Which of the crystals of three elements has the wanted mean nearest-neighbour distance?

The aim is to find, among 14 crystals of three elements, a crystal whose mean nearest-neighbour distance is 2.4089 Å within 0.0400 Å. We calculate one candidate after another, using CHGNet 0.3.0+D3(BJ) in the chgnet package.

Each candidate comes with a known mean atomic mass, as listed below.

| candidate | structure | mean atomic mass (u) |
|---|---|---|
| LaAlO3 | R-3c | 43 |
| Sc2Ge2O7 | C2/m | 32 |
| WSeS | P-3m1 | 98 |
| K2BrCl | R-3m | 48 |
| In4SeS5 | C2 | 70 |
| LaYO3 | P3m1 | 55 |
| YClO | P4/nmm | 47 |
| MgSiAs2 | I-42d | 51 |
| WMoS4 | P-3m1 | 68 |
| Bi2TeI | R-3m | 168 |
| GaAlSb2 | R3m | 85 |
| Ce2SnO6 | P-3m1 | 55 |
| W4Se5S3 | Cm | 102 |
| Cd2TeSe | P-4m2 | 108 |

Earlier results for crystals of three elements show that those with a higher mean atomic mass mostly have a larger mean nearest-neighbour distance, and we use this to guide the choice. Starting with GaAlSb2, we get 2.6396 Å. That is too high, so next comes a crystal with a lower mean atomic mass: WMoS4, whose mean atomic mass is 68 u. It gives 2.4081 Å. This crystal meets the target of 2.4089 Å within the tolerance, which ends the search after two runs.